## Setting the biaxial strain in the (010) plane to reach a wanted effective hole mass for ZrTiO4 (P2/c)

In this exercise we ask at which biaxial strain in the (010) plane the effective hole mass of ZrTiO4 (P2/c) reaches 1.649 mₑ, within 0.010 mₑ. We answer it with PBEsol calculations in Quantum ESPRESSO 7.5. Only the settings -3, -2, -1 and 0 % are open to us, so we work with these.

The first run, at 0 %, gives 1.501 mₑ.

We began at one end of the range and got a value below the target. The search can only continue in one direction now. Trying -2 % gives 1.619 mₑ.

Since the last change went the right way but not far enough, the next setting is -3 %. It gives 1.667 mₑ.

Here the search runs out of settings. Between the neighbours -3 % and -2 % the result passes through 1.649 mₑ, but neither lands within the tolerance. We report -3 % as the closest, with 1.667 mₑ, and note that a straight line between the two results meets the target at about -2.6 %.